Locating the biaxial strain in the (010) plane at which TaMo3S8 (Imm2) attains a prescribed volume per atom

The question here is at which biaxial strain in the (010) plane the volume per atom of TaMo3S8 (Imm2) reaches 17.710 Å³, within 0.030 Å³, and calculations with rev-vdW-DF2 in VASP are used to answer it. Only the settings -2.25, -1.5, -0.75 and 0 % are open to calculation, which means that the value in question has to be located within this fixed set.

A first calculation at 0 % yields 18.138 Å³. It is known that stretching a crystal usually gives it more volume. With the current value too high, this fixes the side on which the search must continue, and the run with -1.5 % returned 17.695 Å³.

This lies within the tolerance, and the search ends here. Interpolating between the runs, one would reach exactly 17.710 Å³ at about -1.449 %.